Which strain along [010] under uniaxial stress gives Nb2PdSe3S3 (Cm) a volume per atom of 19.940 Å³, within 0.020 Å³? Runs with PBE+D3(BJ) in VASP settle the question. Calculations are available only at the following settings: -1.6, -0.8, 0, +0.8 and +1.6 %.

The run at 0 % comes first and gives 19.829 Å³. The value so far is too low. Since stretching a crystal usually gives it more volume, the next run uses +0.8 %, which gives 19.931 Å³. The value falls inside the tolerance around the target, 19.940 Å³, and the search ends.